Search over pressure for CSO (R3m). Target band gap: 7.59 eV within 0.07 eV. Each run is a G0W0@r2SCAN calculation in VASP. Geometry relaxation was done separately, using HSE06+D3. The choice is limited to 0, 1.5, 3 and 4.5 GPa. Runs at other settings are not possible.

Run 1, at 0 GPa: 8.92 eV. Run one was at an extreme setting. The value was above the target. Only one direction is left to search. 1.5 GPa was tried next. Result: 8.25 eV. The last two points on a straight line give about 3.0 GPa for the target. The run goes to 3 GPa, the nearest option, and gives 7.78 eV. The value moved toward the target but did not reach it. 4.5 GPa, further on, gives 7.41 eV. The target 7.59 eV lies between the results for 3 GPa and 4.5 GPa. These two are neighbours among the available settings. Both results are outside the tolerance. The closest is 4.5 GPa, at 7.41 eV. Linear interpolation puts the target at about 3.8 GPa.